Using PET-MAD-S 1.6 in UPET, we work through 10 crystals of space group P2_1/m, one at a time, in search of a volume per atom of 16.04 Å³ within 0.60 Å³.

Each candidate comes with a known mean atomic mass, collected in the table below.

| candidate | mean atomic mass (u) |
|---|---|
| Si2GeN4 | 26 |
| Zr2N2O | 45 |
| Al2AsP | 40 |
| LaAsTe3 | 119 |
| TiNi | 53 |
| PbSO3 | 57 |
| Ga2AsP | 61 |
| PdPtSi2 | 89 |
| In2AsP | 84 |
| SiSn2N4 | 46 |

For crystals of space group P2_1/m, earlier results link a higher mean atomic mass to a mostly larger volume per atom, and the search relies on this link.

The search starts at Zr2N2O, whose volume per atom is 12.79 Å³. We continue with PbSO3, whose mean atomic mass is higher at 57 u, because the last result is too low. This yields 14.77 Å³. Drawing a straight line through the two latest results, we expect the target at a mean atomic mass of about 65 u. We take Ga2AsP, at 61 u the closest left, and obtain 21.58 Å³. After three runs, the search ends without a match. The results so far and the rule that guides the search place the wanted crystal at a mean atomic mass between 57 u and 61 u, yet none of the untried candidates falls in this range. The closest result is that of PbSO3, at 14.77 Å³.